Goal: among 14 films that contain phosphorus, find one whose ionisation energy is 5.10 eV within 0.04 eV. Method: r2SCAN calculations in the unnamed code, one candidate after another.

The following table gives the band gap of the candidates, taken from earlier calculations.

\begin{tabular}{lrrr}
\hline
candidate & crystal structure & film & band gap (eV) \\
\hline
ZnAlPS(11-20) & R3m & 9.6 Å & 2.14 \\
Al2PN(11-20) & P3m1 & 8.7 Å & 1.53 \\
GaInP2(110) & Pmn2\_1 & 3.6 Å & 0.48 \\
Sc2BiP(11-20) & P6\_3/mmc & 3.8 Å & 0.89 \\
Ga2InAs2P(11-20) & P3m1 & 4.1 Å & 2.00 \\
MgSiP2(110) & I-42d & 16.2 Å & 1.40 \\
In4AsP3(11-20) & P3m1 & 10.5 Å & 1.51 \\
Ag3PSe4(100) & Pmn2\_1 & 15.7 Å & 1.23 \\
In5Sb2AsP2(010) & Cm & 6.5 Å & 0.67 \\
Al5As3P2(11-20) & R3m & 8.0 Å & 1.60 \\
Al2Ga2AsP3(010) & Cm & 7.9 Å & 1.58 \\
AlGa3P2N2(010) & Cm & 5.3 Å & 1.23 \\
HgP4(010) & P2\_1/c & 7.8 Å & 0.63 \\
MgGeP2(010) & Pna2\_1 & 4.1 Å & 1.80 \\
\hline
\end{tabular}

To decide which candidate to try, we use what is known about films that contain phosphorus. Earlier results show that those with a larger band gap mostly have a higher ionisation energy.

Starting with In4AsP3(11-20), we obtain 5.44 eV. To lower the result, we choose a smaller band gap. The candidate Sc2BiP(11-20) (0.89 eV) gives 5.61 eV. Sc2BiP(11-20) gives a result further from the target, although the rule of thumb suggested otherwise. Other factors besides the band gap play a role. The search continues. To lower the result, we choose a smaller band gap. The candidate GaInP2(110) (0.48 eV) gives 4.85 eV. Linear estimate: a band gap of about 0.61 eV. Nearest candidate left: HgP4(010), with 0.63 eV. Result: 5.08 eV. This matches the target of 5.10 eV within the tolerance, so this crystal is the one we are looking for.